Which of the crystals that contain zinc has the wanted effective electron mass?

We look for a crystal among 16 crystals that contain zinc whose effective electron mass is 0.239 mₑ, within 0.010 mₑ. The effective electron mass is calculated with WC, using SIESTA, for one candidate after the other.

We start from the minimum direct gap of each candidate, which earlier calculations have already provided:

\begin{tabular}{lr}
\hline
candidate & minimum direct gap (eV) \\
\hline
ZnPb3Se4 (P3m1) & 1.245 \\
MgZnTeSe (Pmm2) & 1.307 \\
ZnSiN2 (Pna2\_1) & 3.805 \\
MgZn5O6 (P-3m1) & 1.535 \\
MgZn2Se3 (Imm2) & 1.692 \\
Zn3CdTe4 (Cm) & 1.008 \\
MgZn2CdO4 (Pm) & 0.743 \\
Na2ZnS2 (P2\_1/c) & 2.354 \\
Ba2ZnB2O6 (R-3m) & 3.731 \\
MgZn2SeS2 (I-4m2) & 2.035 \\
ZnGeN2 (I-42d) & 1.637 \\
Zn4TeSe2S (Pmm2) & 0.964 \\
ScZn2Al3O8 (R-3m) & 3.665 \\
Zn3GaInO6 (R3m) & 1.095 \\
ZnGeN2 (Pna2\_1) & 1.864 \\
ZnGaTlO4 (R3m) & 0.432 \\
\hline
\end{tabular}

In earlier results for crystals that contain zinc, the minimum direct gap and the effective electron mass mostly rise together, so a larger minimum direct gap points to a larger effective electron mass. This guides the choice.

The search starts with MgZn2SeS2, which gives 0.167 mₑ. The value falls short of the target, so we go to a larger minimum direct gap. For Na2ZnS2 (minimum direct gap 2.354 eV), the result is 0.244 mₑ. With a result this close to 0.239 mₑ, this crystal is the answer, found after two runs.